Problem: find one of 12 crystals of 5 elements with an effective electron mass of 0.255 mₑ, allowing 0.020 mₑ. Calculations use PBEsol+D3 in SIESTA, one candidate at a time. The table lists the band gap of every candidate, taken from earlier calculations.

| candidate | band gap (eV) |
|---|---|
| Ca2MgCdI2N2 (Cmm2) | 0.627 |
| Al2In4SbAs3P2 (P1) | 0.404 |
| CsKAgSbCl6 (F-43m) | 1.066 |
| GaAg2BTeSe3 (P1) | 0.983 |
| AlIn4SbAsP3 (P1) | 0.693 |
| BaLi2MgP2O8 (P-3) | 5.933 |
| GaAg2BTe2Se2 (C2) | 0.957 |
| Ca2MgZnI2N2 (Cmm2) | 0.607 |
| AlIn4SbAs3P (P1) | 0.314 |
| BaLi2MgAs2O8 (P-3) | 3.651 |
| Ca2MgHgI2N2 (Cmm2) | 0.762 |
| AlIn4SbAs2P2 (C2) | 0.480 |

In earlier results for crystals of 5 elements, crystals with a larger band gap mostly have a larger effective electron mass. This rule, which applies to crystals of 5 elements, directs the search.

A first calculation, for CsKAgSbCl6, yields an effective electron mass of 0.353 mₑ.

This result is too high. A crystal with a smaller band gap is tried next. That is Al2In4SbAs3P2, with a band gap of 0.404 eV. It gives 0.066 mₑ.

A straight line through the last two results puts the target at a band gap of about 0.840 eV. Of the remaining candidates, Ca2MgHgI2N2 comes nearest (0.762 eV). It gives 0.371 mₑ.

Linear estimate from the last two points: a band gap of about 0.626 eV. The closest remaining candidate is Ca2MgCdI2N2, at 0.627 eV, which gives 0.269 mₑ.

The result meets the target of 0.255 mₑ, so this is the crystal that was looked for.